Which of 9 crystals that contain tungsten has a mean nearest-neighbour distance of 1.911 Å, within 0.010 Å? We calculate the mean nearest-neighbour distance for one candidate at a time with vdW-DF-cx in SIESTA 5.4.2. The following table gives the mean atomic mass of the candidates, known before the search.

```
candidate,structure,mean atomic mass (u)
CuW,P4/nmm,124
Ta2W2Se5S3,P3m1,102
WMo,Cmme,140
WMoTeSe3,P3m1,107
WSnS4,P-6m2,72
WTe2,P6_3/mmc,146
WMoS4,Cm,68
PtWTe2Se2,Pm,132
WO3,ReO3 type,58
```

Earlier results for crystals that contain tungsten show that those with a higher mean atomic mass mostly have a larger mean nearest-neighbour distance. This guides the choice of the next candidate.

1. The first candidate is CuW, with a mean nearest-neighbour distance of 2.576 Å.
2. The result lies above the target. We move to a lower mean atomic mass and take WO3 (58 u), which yields 1.909 Å.

This crystal matches the target of 1.911 Å, so no further candidate is needed.